**Biaxial strain in the (110) plane as a control on the strain normal to the plane of Si2GeSn (P-4m2)**

Using PBEsol in CP2K 2026.2, we look for the biaxial strain in the (110) plane that brings the strain normal to the plane of Si2GeSn (P-4m2) to 0.4 %, allowing a tolerance of 0.1 %. No settings other than -1, -0.5, +0.5 and +1 % were considered in the runs.

At +1 %, the initial run returns -0.8 %. The current value is too low, and the physics offers a clear guide here: a crystal that is stretched in a plane usually gets thinner across it. Following this, the search turns to +0.5 %, where the value is -0.4 %.

A linear estimate from the last two results places the target near -0.50 %. We therefore run at -0.5 %, the closest available setting, and obtain 0.4 %. With the result now inside the tolerance, the search ends. It required three runs in all.